## Adjustment of biaxial strain in the (0001) plane toward a set in-plane stress for HfMoN2 (P-6m2)

The target was an in-plane stress of 5.7 GPa for HfMoN2 (P-6m2), within 1.0 GPa, reached by varying the biaxial strain in the (0001) plane. The calculations used PET-MAD-S 1.6 in UPET. Runs were possible only at -2, -1, +1 and +2 %.

A first calculation at -1 % returned -6.3 GPa. It is known that more stretching needs more tensile stress. Because the current value was too low, +2 % was chosen next. It gave 10.3 GPa.

A straight line through the last two runs reached the target at about +1.2 %. The nearest available setting, +1 %, gave 5.4 GPa. This was within the tolerance, and the search for 5.7 GPa ended after three runs.